Calculations with PBE in VASP are used to locate the biaxial strain in the (001) plane at which Ni2AuSn (P4/mmm) has a density of 12.028 g/cm³, within 0.007 g/cm³. Calculations are available only at 0, +1.2, +2.4 and +3.6 %.

The first run, at +1.2 %, gives 11.975 g/cm³.

It is known that stretching a crystal usually lowers its density. Given a result that is too low, the search continued with 0 %, which gave 12.028 g/cm³. This lies within the tolerance, and the search ends after two runs.